To find the biaxial strain in the (100) plane that gives NiPdSi2 (Pmn2_1) a volume per atom of 13.773 Å³ (within 0.006 Å³), we ran a series of PBE calculations in VASP 6.6.1. For this question, the choice is limited to -0.5, 0, +0.5 and +1 %, since those are the only settings at which runs are possible.

The first run, at 0 %, gives 13.709 Å³. The current value is too low, and stretching a crystal usually gives it more volume. This points to +0.5 % as the next setting. The run gives 13.749 Å³. The last two runs suggest, by a straight line, a setting of about +0.80 %. At +1 %, the closest available, the result is 13.774 Å³. That meets the target within the tolerance, which ends the search after three runs.